# Setting the strain normal to the plane of InS (C2/m) through the biaxial strain in the (001) plane

For InS (C2/m), find the biaxial strain in the (001) plane that gives a strain normal to the plane of 2.07 %, within 0.20 %. Method revPBE+D3(BJ), program CP2K 2026.2. Only -1, -0.5, +0.5 and +1 % are available as settings.

Start at −0.5 %, giving 0.96 %. So far the value is too low. It is known that a crystal that is stretched in a plane usually gets thinner across it, so the next run uses −1 % and gives 1.98 %. This is within tolerance, and the search ends after two runs.